**A target elastic constant C33 among crystals that contain strontium**

Which of 11 crystals that contain strontium comes to an elastic constant C33 of 56.19 GPa, within 8.00 GPa, is found by calculating the candidates one after another with PBE in CP2K 2026.2. The starting point is the mean nearest-neighbour distance of each candidate, which earlier calculations have already supplied:

| candidate | mean nearest-neighbour distance (Å) |
|---|---|
| SrCaO2 (P-6m2) | 2.501 |
| BaSrZn2Ge2 (P-6m2) | 2.863 |
| SrLi2Si2 (I4/mmm) | 2.669 |
| SrZrSeO2 (P4/mmm) | 2.408 |
| Sr4Sb2O (I4/mmm) | 2.883 |
| BaSrZr2O6 (I-42m) | 2.248 |
| SrAs2O6 (P-31m) | 1.960 |
| SrHgTe2 (R-3m) | 3.193 |
| BaSrF4 (R-3m) | 2.588 |
| SrSi2 (P6/mmm) | 2.705 |
| Sr2TiPbO6 (P4/mmm) | 2.172 |

Among crystals that contain strontium, a larger mean nearest-neighbour distance has mostly gone together with a lower elastic constant C33 in earlier results, and the search makes use of this.

1. For Sr2TiPbO6, tried first, the elastic constant C33 is 251.23 GPa.
2. The result is above the target. Turning to a crystal with a larger mean nearest-neighbour distance, we pick Sr4Sb2O (2.883 Å) and get 73.00 GPa.
3. To bring the value down toward the target, we take SrHgTe2, with a larger mean nearest-neighbour distance of 3.193 Å. Its result is 56.08 GPa.

SrHgTe2 meets the target with 56.08 GPa, after three runs.